The aim of this search is to identify, among 12 crystals that contain zinc, one whose band gap equals 0.845 eV to within 0.090 eV. Each candidate was calculated individually with GPAW at the HSE06@PBE level. The structures employed here were taken from earlier relaxations performed with PBEsol.

For all candidates, the mean atomic mass is available beforehand, as listed below.

| candidate | mean atomic mass (u) |
|---|---|
| HgZnTe2 (R3m) | 130.3 |
| ZnCdSi2O6 (Cm) | 33.0 |
| Zn2In2O5 (P6_3/mmc) | 48.9 |
| Li4Mg3ZnAs4 (P-43m) | 38.8 |
| MgZn8SnO10 (P-4) | 41.3 |
| MgZnSeS (R3m) | 50.2 |
| LiZnF3 (cubic perovskite) | 25.9 |
| MgZnCd2O4 (Pm) | 47.3 |
| Zn3CdTeS3 (R3m) | 66.5 |
| Zn2SO (P-4m2) | 44.7 |
| Mg2Zn3PbTe6 (P3m1) | 101.5 |
| Zn4Te3Se (Pmm2) | 90.4 |

Earlier results for crystals that contain zinc show that those with a higher mean atomic mass mostly have a smaller band gap, and this trend was used to guide the choice of candidates.

The first candidate is LiZnF3, for which the band gap comes out at 5.585 eV.

Since the result is too high, a candidate with a higher mean atomic mass was selected, namely HgZnTe2 (130.3 u), which gives 0.797 eV.

Its value matches the target of 0.845 eV within the tolerance, so this is the crystal being looked for.